### Density of Zr2MnCoSe2 (R3m) as a function of biaxial strain in the (0001) plane

This search seeks the biaxial strain in the (0001) plane at which the density of Zr2MnCoSe2 (R3m) equals 7.656 g/cm³ within 0.010 g/cm³, computed with PBE in GPAW. Calculations are available only at -3, -2, -1 and 0 %.

We begin at 0 % and obtain 7.474 g/cm³.

Because stretching a crystal usually lowers its density, a value that is too low points to −1 %. It gives 7.550 g/cm³.

A straight line through the last two runs reaches the target at about −2.4 %. The nearest available setting, −2 %, gives 7.620 g/cm³.

The direction is right, the step too small. At −3 %, further on, the result is 7.678 g/cm³.

No setting meets the target of 7.656 g/cm³. It lies between the results for the neighbours −3 % and −2 %, both outside tolerance. −3 % comes closest, at 7.678 g/cm³, and a straight line between the two gives about −2.6 %.